We search for the strain along [111] under uniaxial stress that brings the uniaxial stress of ZnTe (zinc blende) to 1.21 GPa within 0.10 GPa, using PBEsol in the unnamed plane-wave code. The available runs cover -1.6, -0.8, +0.8 and +1.6 % and no settings in between.

The first run, at +0.8 %, gives 0.64 GPa.
The current result is too low, and more stretching needs more tensile stress. The search therefore tries +1.6 % next and obtains 1.27 GPa.
This is close enough to 1.21 GPa to meet the tolerance, so no further runs follow.